## Finding the strain along [010] under uniaxial stress that gives Al2GaInSb3As (Pm) a chosen density

For Al2GaInSb3As (Pm), the question is which strain along [010] under uniaxial stress brings the density to 4.716 g/cm³ within 0.004 g/cm³. Calculations with MACE-MPA-0 in MACE 0.3.16 were used to find out. For this part of the report, the only settings that could be modelled were -2, -1, 0, +1 and +2 %.

The search began with a run at +1 %, giving 4.734 g/cm³.
It is known that stretching a crystal usually lowers its density. As the result up to this point was too high, this pointed towards +2 %, which gave 4.714 g/cm³.
This is close enough to 4.716 g/cm³ to meet the tolerance, and so the search ended.
An interpolation between the runs suggests that exactly 4.716 g/cm³ corresponds to about +1.90 %.